Finding the biaxial strain in the (110) plane that gives CaB6 (Pm-3m) the wanted mean nearest-neighbour distance

I want to find the biaxial strain in the (110) plane at which CaB6 (Pm-3m) has a mean nearest-neighbour distance of 1.8519 Å, to within 0.0007 Å. The runs use PET-OMat-S+D3(BJ) in UPET 0.3.1. The setup allows runs at 0, +0.8, +1.6 and +2.4 %, with no settings in between or beyond these.

First run: at +2.4 %, the value is 1.8629 Å. The value so far is too high. Since stretching a crystal usually moves its atoms apart, the next run moves to +0.8 %, which gives 1.8522 Å. This lies within the tolerance of the target, so the search ends here.